Minimum direct gap of C (P6_3/mmc) as a function of thickness of a hydrogen-capped film with (0001) faces

The question addressed here is at which thickness of a hydrogen-capped film with (0001) faces the minimum direct gap of C (P6_3/mmc) comes to 2.638 eV, allowing a deviation of 0.020 eV. Calculations with PW91, run in GPAW 26.7.0, are used to answer it. Runs can be carried out at 4.1, 8.3, 12.4 and 16.5 Å and at no other settings.

A first calculation at 12.4 Å returns 2.533 eV. The result is too low, but one run cannot show which way the setting should change, so the next calculation is done at 16.5 Å. It gives 2.462 eV. The last step went the wrong way, so the next run is made on the other side, at 4.1 Å, and gives 2.952 eV. The results at 4.1 Å and 12.4 Å bracket the target. The next calculation is therefore done at 8.3 Å, in between, and yields 2.635 eV. This meets the target of 2.638 eV within the tolerance, and the search stopped after four runs in total.